Using r2SCAN in VASP 6.6.1, the band gap of 9 crystals of four elements is calculated one candidate at a time until one lies within 0.1 eV of 2.8 eV. The geometries were taken from an earlier relaxation with PBEsol. The following table lists the mean atomic mass of each candidate, which is already available.

```
candidate	structure	mean atomic mass (u)
MgCd2HgTe4	I-4	120.01
InAu2Pd3Sn2	Pmm2	133.18
NbCrMo2N4	P-6m2	49.10
NiPd3Si3Ge	Pm	66.85
Ba2Zr2Ti3O12	R-3	41.72
Ba2CaWS6	I4/m	69.09
K3NaH4S4	P1	22.71
Hf2Ti2CN	I-4m2	79.79
ScZr2CuO6	I-42m	38.69
```

Earlier results for crystals of four elements show that those with a higher mean atomic mass mostly have a smaller band gap. This trend guides the choice of candidates. The first candidate is NiPd3Si3Ge, with a band gap of 0.0 eV. Below the target, the search moves to a lower mean atomic mass and takes K3NaH4S4 (22.71 u). This gives 3.5 eV. From a straight line through the two latest results, the target corresponds to a mean atomic mass of roughly 31.54 u. Among the remaining crystals, ScZr2CuO6 (38.69 u) is closest. Its result is 1.1 eV. The search produced no match. Its rule and the results obtained narrow the required mean atomic mass to between 22.71 u and 38.69 u, and no candidate still untested lies in that range. Of the crystals computed, K3NaH4S4 gave the closest value, 3.5 eV.